At which share of O replaced by S does the lattice parameter a of WMoO4 (single layer) come to 3.12 Å, within 0.02 Å? The question is addressed by calculations with revPBE, carried out in SIESTA 5.4.2. Runs can be carried out at 0, 25, 50, 75 and 100 %, and at no other settings.

At 0 %, the initial calculation yields 2.84 Å. Because the opening run at the extreme end of the range already produced a value below the target, the search could move in one direction only. At 25 % the result was 2.93 Å.

Drawing a straight line through the two most recent results puts the target near 78 %. The closest setting that can be used, 75 %, yields 3.11 Å. At 75 %, the result of 3.11 Å lies within the tolerance, so the search is complete after three runs.